### Going through films that contain sulfur to match an electron affinity

We're looking through 12 films that contain sulfur for an electron affinity of 4.448 eV, with a tolerance of 0.100 eV. The electron affinity of each candidate is calculated with r2SCAN in GPAW as we go.

We can write down the band gap for each candidate, since earlier calculations already give it:

| candidate | crystal structure | film | band gap (eV) |
|---|---|---|---|
| CuInS2(110) | I-42d | 9.7 Å | 0.888 |
| Na3SbS4(001) | I-43m | 7.1 Å | 2.691 |
| CdS(10-10) | NiAs type | 13.2 Å | 0.996 |
| SrS(001) | rock salt | 9.0 Å | 3.057 |
| Cd3SeS2(010) | Imm2 | 18.8 Å | 1.516 |
| CdHgS2(100) | Pmn2_1 | 4.2 Å | 2.200 |
| GaCuS2(110) | I-42d | 11.3 Å | 1.648 |
| HgS(110) | zinc blende | 10.4 Å | 0.814 |
| BeS(10-10) | wurtzite | 17.7 Å | 3.988 |
| Ba2S3(110) | I4_1md | 6.2 Å | 2.007 |
| Pb4Te2SeS(010) | C2/m | 4.4 Å | 1.676 |
| Zn4SeS3(11-20) | P3m1 | 9.6 Å | 2.882 |

Earlier results for films that contain sulfur show that those with a larger band gap mostly have a smaller electron affinity, so we use that to choose.

First up is SrS(001), at 1.674 eV. This undershoots. The search turns to HgS(110), whose band gap is smaller at 0.814 eV. The result is 4.961 eV. A straight line through the last two results puts the target at a band gap of about 1.164 eV. Of the candidates left, CdS(10-10) is nearest, at 0.996 eV, and gives 4.999 eV. Here the rule of thumb fails, since CdS(10-10) ends up further from the target, so something besides the band gap plays a part. Result above target. Next candidate GaCuS2(110), whose band gap of 1.648 eV is larger. It gives 3.875 eV. A linear estimate from the last two results suggests a band gap of roughly 1.316 eV. The nearest remaining candidate is Cd3SeS2(010), with 1.516 eV, and it gives 4.513 eV. That matches 4.448 eV, so the search ends here after five runs.